**Elemental crystals screened for elastic constant C12**

The task is to find, among 9 elemental crystals, one with an elastic constant C12 of 37.8 GPa, within 7.0 GPa. Candidates are calculated one by one with SevenNet-0 in SevenNet 0.13.0. Below are the candidates with their volume per atom, taken from earlier calculations.

```
candidate	volume per atom (Å³)
Co (fcc)	10.9
Sn (diamond)	36.6
Ge (diamond)	23.8
Mn (fcc)	10.8
Mo (bcc)	15.9
Au (bcc)	18.3
Ag (fcc)	18.1
Si (diamond)	20.4
Al (P6_3/mmc)	16.5
```

For elemental crystals, volume per atom and elastic constant C12 mostly move in opposite directions in earlier results. A larger volume per atom thus points to a lower elastic constant C12. This rule is limited to elemental crystals.

1. First comes Al. The calculated elastic constant C12 is 64.9 GPa.
2. The result is above the target, so we pick a crystal with a larger volume per atom. This is Au, with 18.3 Å³. It yields 131.5 GPa.
3. Au does not follow the rule of thumb. Its result lies further from the target. The volume per atom is clearly not the only factor, and the search goes on. Since the result is too high, the next choice is Ge, with a larger volume per atom of 23.8 Å³. The calculation gives 34.2 GPa.

This crystal meets the target. No further candidates are needed.